Finding the biaxial strain in the (100) plane that sets the in-plane stress of TiCu (P4/nmm)

The question is at which biaxial strain in the (100) plane the in-plane stress of TiCu (P4/nmm) reaches -5.0 GPa, within 0.4 GPa. Calculations with r2SCAN in the unnamed code answer it. Runs are available only at -2.4, -1.2, +1.2 and +2.4 %.

Starting at +2.4 %, the calculation gives 3.9 GPa. So far the result is too high. Because more stretching needs more tensile stress, the search moved to -1.2 %. That run gave -2.4 GPa. A linear estimate from the last two runs puts the target near -2.7 %. The closest setting is -2.4 %, which gives -4.8 GPa. This is within the tolerance of the target, so the search stops.

The following table gives every run from the text above. The rows follow the order of the runs.

```
strain (%),in-plane stress (GPa)
2.4,3.9
-1.2,-2.4
-2.4,-4.8
```